This section describes how I searched 11 crystals of two elements for a minimum direct gap of 3.5 eV (within 0.2 eV), computing the minimum direct gap for each candidate in turn with PBE in Elk. Before these calculations, I relaxed all structures with PBEsol.

For all candidates, the mean atomic mass is known beforehand. The values are listed below.

| candidate | mean atomic mass (u) |
|---|---|
| SiSn (P6_3mc) | 73.4 |
| MgO (zinc blende) | 20.2 |
| In2Te5 (I4/m) | 123.9 |
| KF (rock salt) | 29.0 |
| BaO (NiAs type) | 76.7 |
| Na2O (antifluorite) | 20.7 |
| ScN (P6_3/mmc) | 29.5 |
| Li3N (P6/mmm) | 8.7 |
| ZnS (wurtzite) | 48.7 |
| LiF (rock salt) | 13.0 |
| Te8S (C2) | 117.0 |

Among crystals of two elements, a higher mean atomic mass has mostly gone with a smaller minimum direct gap in earlier results, and I chose candidates accordingly.

The minimum direct gap of ScN, the first candidate, is 1.1 eV. Because this is too low, I picked LiF next, with a lower mean atomic mass (13.0 u). The calculation yields 9.3 eV. A straight line through the last two results puts the target at a mean atomic mass of about 24.7 u. Of the remaining candidates, Na2O comes nearest (20.7 u), and it gives 2.0 eV. From a linear estimate based on the last two results, the target corresponds to a mean atomic mass near 19.1 u. The closest remaining candidate is MgO, with 20.2 u. Its result is 3.6 eV. This crystal is therefore the one I was looking for.